Target: a volume per atom of 22.377 Å³, within 0.500 Å³. Candidates: 11 crystals that contain scandium. Each is calculated in turn with MACE-MPA-0 in MACE.

Candidates and their known mean atomic mass:

| candidate | structure | mean atomic mass (u) |
|---|---|---|
| ScNbO4 | Cmc2_1 | 33.64 |
| CaScSi | P4/nmm | 37.71 |
| ScAgSe2 | R-3m | 77.69 |
| Sc2GeTe2Se2 | Imm2 | 82.24 |
| YSc2TiO6 | R32 | 32.27 |
| Y4ScInN6 | P-6m2 | 49.95 |
| YSc3In2N6 | Pmmm | 44.79 |
| ScTi3C4 | Cmmm | 29.58 |
| Sc2Ta2GaAs | F222 | 99.41 |
| Sc2CN | P4/mmm | 28.98 |
| Y2ScInN4 | R-3m | 49.20 |

The choice follows a trend seen in earlier results for crystals that contain scandium. There, a higher mean atomic mass mostly means a larger volume per atom.

1. Starting with YSc2TiO6 gives a volume per atom of 12.210 Å³.
2. Below the target. A higher mean atomic mass is needed, so ScAgSe2 comes next, with 77.69 u. Its result is 22.594 Å³.

This crystal meets the target. Done.